Problem: which of 9 crystals that contain lithium has an entropy at 298 K of 19 J/(K·mol of atoms), within 1 J/(K·mol of atoms)? The entropy at 298 K is calculated with LDA in VASP 6.6.1, one candidate at a time.

Given data: the mean nearest-neighbour distance of every candidate, taken from earlier calculations.

<table>
<tr><th>candidate</th><th>mean nearest-neighbour distance (Å)</th></tr>
<tr><td>Li2O (antifluorite)</td><td>1.950</td></tr>
<tr><td>LiAlCu2 (Heusler)</td><td>2.492</td></tr>
<tr><td>Li2S (antifluorite)</td><td>2.413</td></tr>
<tr><td>LiMgN (half-Heusler)</td><td>2.126</td></tr>
<tr><td>Li2MgIn (Heusler)</td><td>2.828</td></tr>
<tr><td>LiAlAg2 (Heusler)</td><td>2.671</td></tr>
<tr><td>Li2MgTl (Heusler)</td><td>2.841</td></tr>
<tr><td>LiGa2Rh (Heusler)</td><td>2.570</td></tr>
<tr><td>LiCl (rock salt)</td><td>2.487</td></tr>
</table>

Since earlier results for crystals that contain lithium mostly pair a larger mean nearest-neighbour distance with a higher entropy at 298 K, this trend directs the search.

The search begins with Li2MgTl, which gives 32 J/(K·mol of atoms).

To bring the value down, Li2S is taken next, since its mean nearest-neighbour distance is smaller (2.413 Å). The result is 19 J/(K·mol of atoms).

This is the crystal that was looked for, so the search ends here.